Crystals that contain caesium: selecting by Debye temperature

Which of these 10 crystals that contain caesium has a Debye temperature of 103 K, within 4 K? Each candidate is calculated in turn, with PBEsol in the unnamed plane-wave code. Earlier calculations give the mean nearest-neighbour distance of each candidate:

```
candidate    structure  mean nearest-neighbour distance (Å)
Cs2InCuO2         C2/m                                 2.27
Cs4GeSnCl12       R-3m                                 2.66
CsRbPb2I6       Pmn2_1                                 3.28
Cs2LiLaF6        Fm-3m                                 2.37
Cs2LiGaH5F          Cm                                 1.97
Cs2PtClF5         I4mm                                 2.27
CsKTl2O2           P-1                                 2.48
CsAuO           I4/mmm                                 2.34
Cs6Br3ClO         R-3c                                 3.10
CsAg2I3           Cmcm                                 2.98
```

In crystals that contain caesium, the Debye temperature is mostly lower where the mean nearest-neighbour distance is larger. Earlier results show this, and we use it to choose.

First candidate: Cs2LiGaH5F, giving 219 K.

The last result is too high. So a crystal with a larger mean nearest-neighbour distance is next: Cs6Br3ClO, with 3.10 Å. It gives 127 K.

Since the result is too high, the next candidate has a larger mean nearest-neighbour distance. This is CsRbPb2I6, with 3.28 Å. Its result: 103 K.

The tolerance is met, so this is the crystal we wanted.